# Tuning the band gap of Tl2O (R-3m) through the number of layers

The aim of this part of the work was to locate the number of layers for which the band gap of Tl2O (R-3m) equals 0.849 eV within a tolerance of 0.009 eV. The calculations were carried out with rev-vdW-DF2 in Quantum ESPRESSO. Since runs are possible only at 1, 2, 3 and 4 layers, the answer is restricted to these values.

At 4 layers, the initial run gives 0.823 eV.

With the first run at the edge of the range giving too low a value, the search could continue in one direction only, and the run at 2 layers then gave 0.903 eV.

Since the target falls between the values obtained at 2 layers and 4 layers, we chose 3 layers, which lies between them, and obtained 0.845 eV.

The result is thus within the tolerance, and the search concluded after three runs in total.